The goal was to identify which of 11 crystals of space group I-4m2 has a band gap of 0.459 eV to within 0.050 eV. For this purpose, the band gap was calculated with PBE+D3(BJ) in GPAW 26.7.0, one candidate after another. Structural relaxation had been carried out separately with PBEsol before the properties were computed.

For all candidates, the mean atomic mass is available in advance and is summarized below.

| candidate | mean atomic mass (u) |
|---|---|
| AlB2Sb3 | 69 |
| AlGa2Sb2P | 73 |
| MgGaIn | 70 |
| GaIn2P3 | 65 |
| Ga2InAs2P | 73 |
| AlGa2Sb3 | 89 |
| In4Te2SeS | 103 |
| Ga2InSb2As | 95 |
| InSb | 118 |
| Al2InAsP2 | 51 |
| Ga2InP3 | 58 |

Among crystals of space group I-4m2, earlier results indicate that a higher mean atomic mass is mostly accompanied by a smaller band gap. This relation was used to select the next candidate. The search started with Ga2InSb2As, whose band gap comes out as 0.000 eV. This is below the target, so we turned to a crystal with a lower mean atomic mass, namely AlGa2Sb2P (73 u), which gives 0.523 eV. This is above the target, so we turned to a crystal with a higher mean atomic mass, namely AlGa2Sb3 (89 u), which gives 0.444 eV. Its value matches the target of 0.459 eV within the tolerance, so this is the crystal that was sought.